## Screening crystals that contain scandium for a given bulk modulus

Which of 15 crystals that contain scandium has a bulk modulus of 185 GPa, within 5 GPa? To answer this, candidates are calculated one after another using PET-OMat-S in UPET 0.3.1. The candidates and their mean nearest-neighbour distance, as obtained in earlier calculations, are tabulated below.

```
candidate             mean nearest-neighbour distance (Å)
ScAl2InN4 (P4/mmm)                                  2.157
Y4MgScIr2 (R-3m)                                    3.059
ScAl2BiO6 (R3)                                      1.971
Sc3Ga2N5 (C2/m)                                     2.135
Sc2InN3 (Immm)                                      2.249
LiScCo4Se8 (F-43m)                                  2.427
YSc5N6 (C2/m)                                       2.237
Ca2Mg2ScHfGe4 (Amm2)                                2.738
Sc4AlN5 (C2/m)                                      2.188
Sc2InBN4 (P2/m)                                     1.769
ScVSi4 (F222)                                       2.551
ScInN2 (Pm)                                         2.276
Sc2Al3InN6 (Cm)                                     2.080
Sc3AlGe (Pm-3m)                                     2.721
Sc4AlInN6 (C2)                                      2.184
```

Among crystals that contain scandium, a larger mean nearest-neighbour distance has mostly gone with a lower bulk modulus in earlier results. This trend is used to choose which candidate to try.

The first candidate is Ca2Mg2ScHfGe4, whose bulk modulus comes out at 67 GPa. The result lies below the target. The next choice, Sc2Al3InN6, has a smaller mean nearest-neighbour distance of 2.080 Å and gives 188 GPa. That matches the target of 185 GPa to within tolerance, so this crystal is the one sought, found after two runs.